The aim is a band gap of 3.55 eV for TiO2 (Pnma), within 0.01 eV, by changing the biaxial strain in the (010) plane. Each setting was calculated with SCAN, using VASP. For the crystal structures, a relaxation with another method, PBEsol, was done first. Keep in mind that we can only run the calculations at 0, +1.5, +3 and +4.5 %, so the answer has to be one of those settings.

Starting at +4.5 %, the value is 3.46 eV.

Starting at an extreme setting has a useful consequence here: the value was too low, so every remaining candidate lies on the same side. The next run used +1.5 % and returned 3.54 eV.

This is close enough to the target of 3.55 eV, and the search ends after two runs.